### Dependence of the mean nearest-neighbour distance of Si2Ge3Sn (P3m1) on biaxial strain in the (11-20) plane

The question addressed is at which biaxial strain in the (11-20) plane the mean nearest-neighbour distance of Si2Ge3Sn (P3m1) comes to 2.4723 Å, within 0.0020 Å. It is answered with PBE calculations in GPAW 26.7.0. Only the settings -2.4, -1.6, -0.8 and 0 % are available for runs.

The initial calculation is performed at -2.4 % and yields 2.4360 Å. The value obtained so far is too low. Since stretching a crystal usually moves its atoms apart, -1.6 % was run next, and 2.4477 Å was obtained. A straight line through the last two runs reaches the target at about +0.08 %. The nearest available setting, 0 %, gives 2.4720 Å. The result is close enough to 2.4723 Å, so the search is ended. In total, three runs were made.